Which of 12 crystals that contain zinc has a lattice thermal conductivity at 300 K of 19.14 W/(m K), within 1.00 W/(m K)? To find out, we calculate the lattice thermal conductivity at 300 K with PET-OMAD-S+D3(BJ) in UPET, one candidate at a time.

The mean atomic mass of every candidate is already known:

```
candidate      structure  mean atomic mass (u)
MgZnO2            P6_3mc                 30.42
Zn2SiGeP4            I-4                 44.42
ZnBeS2            Pmc2_1                 34.63
ZnCd2S3            I-4m2                 64.40
ZnBeSe2           Pmc2_1                 58.08
ZnTe         zinc blende                 96.49
ZnO          zinc blende                 40.69
LiZnN       half-Heusler                 28.78
Zn2SiGeSb4           I-4                 89.81
MgZnHgS3            P3m1                 64.41
MgZnSe2           P6_3mc                 61.91
Zn3Te2Se            Imm2                 88.39
```

Earlier results for crystals that contain zinc offer a useful guide: those with a higher mean atomic mass mostly have a lower lattice thermal conductivity at 300 K. The first candidate is Zn3Te2Se, with a lattice thermal conductivity at 300 K of 12.00 W/(m K). The value lies below the target. A crystal with a lower mean atomic mass should help, so MgZnHgS3 (64.41 u) is next, giving 1.71 W/(m K). MgZnHgS3 breaks the rule of thumb. Its result lies further from the target, which shows that the mean atomic mass alone does not decide the outcome. Since the value falls short, we look for a lower mean atomic mass and choose ZnBeS2, with 34.63 u. Its result is 25.22 W/(m K). The linear estimate from the last two results is a mean atomic mass of about 42.33 u. That makes ZnO, with 40.69 u, the nearest remaining match, and it gives 49.30 W/(m K). So ZnO went the wrong way. The rule of thumb does not always hold, and the mean atomic mass is only part of the picture. Since the result is above the target, I chose a crystal with a higher mean atomic mass, namely MgZnSe2 (61.91 u), which gave 8.10 W/(m K). A straight line through the last two results puts the target at a mean atomic mass of about 56.22 u. Of the crystals left, ZnBeSe2 comes closest, at 58.08 u, and it gives 19.14 W/(m K). So this is the crystal we set out to find, and it took six runs to get there.